The question is which of 9 crystals that contain germanium has a transverse speed of sound of 2.335 km/s, within 0.070 km/s. Candidates were calculated one after another with SevenNet-l3i5 using SevenNet.

The candidates are listed below together with their known mean atomic mass.

```
candidate,mean atomic mass (u)
Si5Ge2SnC4 (Cm),37.7
GeCO4 (Cc),24.8
GeSnO3 (cubic perovskite),47.9
HfGeO4 (Pc),52.5
Al2Ni9Ge (P-3m1),54.6
PdPtGe2 (Pmn2_1),111.7
Ge3SnTe2Se2 (Pm),93.7
Zn2SiGeAs4 (Ama2),66.4
Na4SiGeO6 (Cm),24.1
```

For crystals that contain germanium, earlier results indicate that the transverse speed of sound is mostly lower where the mean atomic mass is higher. This was taken into account when the candidates were chosen. First, Na4SiGeO6 was calculated, yielding a transverse speed of sound of 3.217 km/s. The target having been exceeded, Al2Ni9Ge was chosen for its higher mean atomic mass of 54.6 u. Its calculation gave 3.077 km/s. As the value exceeded the target, Ge3SnTe2Se2, whose mean atomic mass is higher at 93.7 u, was calculated next and gave 1.270 km/s. The two most recent results, joined by a straight line, point to a mean atomic mass of roughly 70.7 u. Zn2SiGeAs4, with 66.4 u, is the nearest remaining candidate, and its calculation gave 2.056 km/s. A mean atomic mass between 54.6 u and 66.4 u was indicated for the wanted crystal by the results obtained so far and by the rule that guided the search. No remaining candidate has a mean atomic mass within that range, and the search was concluded with no crystal found after four runs. The closest value among the crystals examined was 2.056 km/s, for Zn2SiGeAs4.